We search for the biaxial strain in the (0001) plane that brings the Fermi velocity of Os (hcp) to 8.320 ×10⁵ m/s ± 0.030 ×10⁵ m/s. All runs use r2SCAN in the unnamed plane-wave code. Only the settings -1.6, -0.8, 0, +0.8 and +1.6 % can be used.

The first run, at 0 %, gives 8.195 ×10⁵ m/s. The result falls short of the target. With one point the direction is unknown, so we try +1.6 %, which gives 7.985 ×10⁵ m/s. A straight line through the last two runs reaches the target at about -0.95 %. The nearest available setting is -0.8 %. It gives 8.337 ×10⁵ m/s. The target is met within the tolerance, and the search is complete.